We searched for the share of S replaced by Se that brings the volume per atom of WS2 (R3m) to 20.0 Å³ within 0.1 Å³, using MACE-MPA-0+D3(BJ) in MACE 0.3.16. No setting other than 0, 16.7, 50, 83.3 and 100 % can be run.

The first run, at 16.7 %, gives 18.2 Å³.

Since the value is too low and one run leaves the direction open, we test 83.3 % and get 20.0 Å³.

This lies close enough to the target of 20.0 Å³, and the search is complete after two runs.